### Finding the biaxial strain in the (001) plane that gives Ti4Al7Co (Imm2) the required density

The question is at which biaxial strain in the (001) plane the density of Ti4Al7Co (Imm2) reaches 4.11 g/cm³, within 0.01 g/cm³. We answer it with SevenNet-l3i5 calculations in SevenNet. For this question, the choice is limited to -4.5, -3, -1.5 and 0 %, since those are the only settings at which runs are possible.

A first calculation at 0 % returns 3.96 g/cm³.
The current value is too low, and stretching a crystal usually lowers its density. This points to −1.5 % as the next setting. The run gives 4.00 g/cm³.
A linear estimate from the last two runs puts the target near −5.6 %. We run at −4.5 %, the closest available setting, and get 4.11 g/cm³.
This falls inside the tolerance, so no further runs are needed. In total the search took three runs.